Searching crystals of space group Pmm2 that contain arsenic for a wanted minimum optical phonon frequency

The search covers 12 crystals of space group Pmm2 that contain arsenic. Target: a minimum optical phonon frequency of 39.2 cm⁻¹, within 2.0 cm⁻¹. Each run is one PBEsol calculation in GPAW for one candidate. We already know the mean nearest-neighbour distance of every candidate from earlier calculations. Here they are.

```
candidate   mean nearest-neighbour distance (Å)
SrCdAsCl                                   2.87
AuAsPI                                     2.56
AlGaSbAs                                   2.53
SrCdAsI                                    2.82
SrCdAsBr                                   2.82
Al4As3P                                    2.42
AlInBiAs                                   2.61
Al4SbAs3                                   2.49
AlGaIn2As4                                 2.51
Al4Sb2AsP                                  2.49
Al4SbAsP2                                  2.43
ScAlAsP                                    2.45
```

Earlier results for crystals of space group Pmm2 that contain arsenic give a useful rule. A larger mean nearest-neighbour distance mostly comes with a lower minimum optical phonon frequency. So the mean nearest-neighbour distance guides the choice.

The search begins with Al4As3P, which gives 84.0 cm⁻¹.

This is too high. So the next crystal should have a larger mean nearest-neighbour distance. We take SrCdAsI, with mean nearest-neighbour distance 2.82 Å. It gives 16.8 cm⁻¹.

This is too low. So the next crystal should have a smaller mean nearest-neighbour distance. We take AlInBiAs, with mean nearest-neighbour distance 2.61 Å. It gives 38.3 cm⁻¹.

So the search ends with this crystal, close enough to 39.2 cm⁻¹.